Here we search among 12 crystals of space group I4_1/a for one with a band gap of 4.120 eV, within 0.200 eV. Each candidate is calculated in turn with HSE06@PBE in GPAW. The crystal structures had been relaxed with PBEsol before these calculations. The table below lists the known mean atomic mass of each candidate.

| candidate | mean atomic mass (u) |
|---|---|
| KBrO4 | 30.5 |
| BiAsO4 | 58.0 |
| WPbSe4 | 117.8 |
| Li4PH | 10.0 |
| SrAu2O4 | 77.9 |
| BiAsS4 | 68.7 |
| CaWO4 | 48.0 |
| ZrGeO4 | 38.0 |
| NaReO4 | 45.5 |
| BaMoSe4 | 91.5 |
| KIO4 | 38.3 |
| ZrHfO4 | 55.6 |

Within crystals of space group I4_1/a, earlier results show the mean atomic masses and band gaps mostly moving in opposite directions, with a higher mean atomic mass usually meaning a smaller band gap. This is what guides our choice. For the first candidate, ZrHfO4, the calculation gives 6.279 eV. That is too high, so next comes a crystal with a higher mean atomic mass: BaMoSe4, whose mean atomic mass is 91.5 u. It gives 1.211 eV. A straight line through the last two results puts the target at a mean atomic mass of about 70.9 u. Of the candidates left, BiAsS4 comes nearest (68.7 u), and it gives 0.918 eV. BiAsS4 takes us further from the target, which the rule of thumb does not predict. The mean atomic mass alone does not decide the outcome, so the search goes on. To bring the result up, we choose BiAsO4, whose mean atomic mass is lower at 58.0 u. The calculation gives 4.152 eV. The value agrees with the target within the tolerance, and the search is complete after four runs.